# The estimated Vickers hardness across crystals of space group P-4m2: finding a match to a target

The task is to find, among 13 crystals of space group P-4m2, a crystal whose estimated Vickers hardness is 3.7 GPa to within 0.4 GPa. Candidates are computed one by one with PET-OMat-S in UPET 0.3.1. The following table collects the bulk modulus of the candidates, as found in earlier calculations.

| candidate | bulk modulus (GPa) |
|---|---|
| In2AsP | 52.7 |
| GaAlP2 | 78.0 |
| B2SbP | 118.7 |
| Si7C | 101.0 |
| GaInAs2 | 51.7 |
| Al2SbAs | 57.4 |
| In4SbP2N | 59.4 |
| InB3P4 | 116.4 |
| Al2SbP | 62.7 |
| GaAlAs2 | 63.1 |
| Ga2SbP | 55.8 |
| B2SbAs | 107.3 |
| In2SbP | 45.6 |

We choose with a rule drawn from earlier results for crystals of space group P-4m2: a higher bulk modulus mostly means a higher estimated Vickers hardness. We calculate In2AsP first and obtain 4.3 GPa. To bring the value down, we pick In2SbP, whose bulk modulus of 45.6 GPa is lower. This yields 3.6 GPa. Since the result lies within the tolerance, this is the crystal sought and no further candidates need checking.